Determination of the strain along [100] under uniaxial stress at which Ti2CN (P4/mmm) attains a target density

It was to be determined at which strain along [100] under uniaxial stress the density of Ti2CN (P4/mmm) comes to 5.250 g/cm³ within 0.005 g/cm³. Calculations were performed with VASP at the PBEsol level. Only the settings -1.6, -0.8, 0, +0.8 and +1.6 % can be used for the runs.

The first run, at 0 %, gave 5.276 g/cm³. So far the result is too high. It is known that stretching a crystal usually lowers its density. Accordingly, +1.6 % is chosen as the next setting, and 5.226 g/cm³ is obtained. The last two results, joined by a straight line, place the target at about +0.83 %. At +0.8 %, the nearest setting available, 5.251 g/cm³ was obtained. The tolerance is met, and the search is concluded with three runs in total.